Biaxial strain in the (0001) plane and the band gap of W4Se5S3 (P3m1)

For W4Se5S3 (P3m1), the question is which biaxial strain in the (0001) plane gives a band gap of 0.426 eV within 0.020 eV. Each run is a rev-vdW-DF2 calculation in VASP. The entries for this crystal cover -2, -1, 0, +1 and +2 % and no other settings.

Starting at 0 %, the run gives 0.790 eV.

The value lies above the target, and a probe at -2 % follows to find the direction. It returns 0.876 eV.

Since the last step led away from the target, the search turns to +1 %. The result is 0.594 eV.

Drawing a straight line through the last two runs puts the target near +2.8 %. The closest available setting is +2 %, which gives 0.416 eV.

The result meets the target of 0.426 eV within the tolerance. The search is complete.

Below is a list of all runs, in the order in which they were made.

| strain (%) | band gap (eV) |
|---|---|
| 0 | 0.790 |
| -2 | 0.876 |
| 1 | 0.594 |
| 2 | 0.416 |